# Search among crystals of space group P-6m2 for a crystal with the wanted maximum zone-centre phonon frequency without LO shift

The goal is a maximum zone-centre phonon frequency without LO shift of 238 cm⁻¹, with a tolerance of 20 cm⁻¹. We go through 9 crystals of space group P-6m2 one at a time and calculate the maximum zone-centre phonon frequency without LO shift with PET-OMat-S in UPET.

Earlier calculations give the mean nearest-neighbour distance of each candidate, as listed below.

\begin{tabular}{lr}
\hline
candidate & mean nearest-neighbour distance (Å) \\
\hline
Fe11Ni & 2.41 \\
ZrHf3 & 3.13 \\
V6AlSiC4 & 2.13 \\
CoCuRu2 & 2.55 \\
Zr6AlSiC4 & 2.40 \\
ZrHfInC & 2.51 \\
Cr4AlSnC2 & 2.18 \\
Y2NiSnS6 & 2.46 \\
Ga6CuPt & 2.62 \\
\hline
\end{tabular}

Earlier results for crystals of space group P-6m2 show that those with a larger mean nearest-neighbour distance mostly have a lower maximum zone-centre phonon frequency without LO shift. This guides the choice of the next candidate. The search begins with V6AlSiC4. Its maximum zone-centre phonon frequency without LO shift comes out at 700 cm⁻¹. Too high, so we turn to Ga6CuPt, whose mean nearest-neighbour distance of 2.62 Å is larger. It gives 179 cm⁻¹. The last two results suggest, by a linear estimate, a mean nearest-neighbour distance of about 2.56 Å, so the next candidate is CoCuRu2 (2.55 Å). Its result is 280 cm⁻¹. The search closes without a result after three runs. To reach 238 cm⁻¹, the crystal needs mean nearest-neighbour distance between 2.55 Å and 2.62 Å, according to the results so far and the search rule. The untried candidates all fall outside that range. Of the computed crystals, CoCuRu2 gives the closest value, 280 cm⁻¹.